We want to find the biaxial strain in the (001) plane at which SiC (zinc blende) has a density of 3.32 g/cm³, allowing a tolerance of 0.01 g/cm³. The calculations use revTPSS in VASP 6.6.1. We were able to run the calculations at -3.6, -2.4, -1.2 and 0 %, and at no other settings.

At 0 %, the starting point, the result is 3.22 g/cm³. Because stretching a crystal usually lowers its density, a result that is too low tells us which side of the range to try next. We therefore choose -1.2 % and obtain 3.27 g/cm³. A straight line through the last two runs reaches the target at about -2.4 %. The nearest available setting is -2.4 %, which gives 3.33 g/cm³. Since this matches the target of 3.32 g/cm³ within the tolerance, no further runs are needed.